In this section I look among 12 crystals that contain copper for one whose maximum zone-centre phonon frequency without LO shift is 132.1 cm⁻¹, to within 7.0 cm⁻¹. Each candidate was calculated in turn with PBE, using VASP.

The table below gives the mean nearest-neighbour distance for each candidate, as obtained in earlier calculations.

```
candidate,mean nearest-neighbour distance (Å)
Al2CuPt (Cm),2.57
SrCuN (P6_3/mmc),2.40
CuBi (NiAs type),2.73
CuS (P4_2/mmc),2.30
Al2NiCu (P-6m2),2.51
TiTaCu2 (Heusler),2.68
CoCuSi2 (Pmn2_1),2.29
Ti2AlCu (Pmmm),2.66
Al6CuPt2 (I4/mmm),2.54
GaCuSeS (P3m1),2.35
NiCu2 (fluorite),2.38
NiCuAgBi (F-43m),2.83
```

In earlier results for crystals that contain copper, the mean nearest-neighbour distance and the maximum zone-centre phonon frequency without LO shift have mostly moved in opposite directions, a larger mean nearest-neighbour distance going with a lower maximum zone-centre phonon frequency without LO shift. I follow this trend in picking the next candidate. The first candidate is Ti2AlCu, with a maximum zone-centre phonon frequency without LO shift of 330.5 cm⁻¹. Since the value exceeds the target, the next candidate should have a larger mean nearest-neighbour distance. I chose NiCuAgBi (2.83 Å) and obtained 131.1 cm⁻¹. I stop here, since this crystal meets the target of 132.1 cm⁻¹.